This section reports on a search for the pressure at which SrSn2PbO6 (P-6m2) attains a minimum direct gap of 2.549 eV, with a tolerance of 0.007 eV. All runs use PBEsol in CP2K 2026.2. The runs are restricted to 0, 1.5, 3 and 6 GPa, and no other settings are available.

The initial run was made at 3 GPa and produced 2.484 eV. The result lies below the target. Since one run alone does not indicate the direction of change, a further calculation was performed at 0 GPa. It gave 2.405 eV. A linear estimate from the last two results places the target at about 5.5 GPa. The run was made at 6 GPa, the closest setting available, and yielded 2.553 eV. The result is within the tolerance, so no further runs are required.